Finding the pressure that gives TaNbC2 (P-6m2) the wanted lattice parameter a

We're searching for the pressure that gives TaNbC2 (P-6m2) a lattice parameter a of 3.681 Å, plus or minus 0.005 Å, by running r2SCAN in VASP at several settings. The set of possible runs is limited to 0, 5, 10 and 20 GPa.

We start at 20 GPa and get 3.618 Å. The current value is too low. It is known that pressure usually shortens the lattice parameters. Following that, the next setting is 10 GPa, with a result of 3.660 Å.

Using a straight line through the two latest runs, we'd expect the target at about 5.0 GPa. We run the nearest setting, 5 GPa, and get 3.683 Å. That is within the tolerance, so the search ends here, after three runs.

To keep track, the table below lists every run so far in the order it was carried out.

```
pressure (GPa)	a (Å)
20	3.618
10	3.660
5	3.683
```